The aim of this series of runs is to find the strain along [1-100] under uniaxial stress at which the volume per atom of AlIn5AsP5 (P3m1) reaches 25.12 Å³, within 0.01 Å³. Each run is a PBEsol calculation in the unnamed code. The settings available for runs are 0, +0.8, +1.6 and +2.4 %, and each run uses exactly one of them.

At 0 %, the starting point, the calculation yields 24.95 Å³.

The result up to here was too low. Given that stretching a crystal usually gives it more volume, the appropriate next setting was +1.6 %, and it gave 25.12 Å³. The result falls within the tolerance around the target 25.12 Å³, which ended the search after two runs.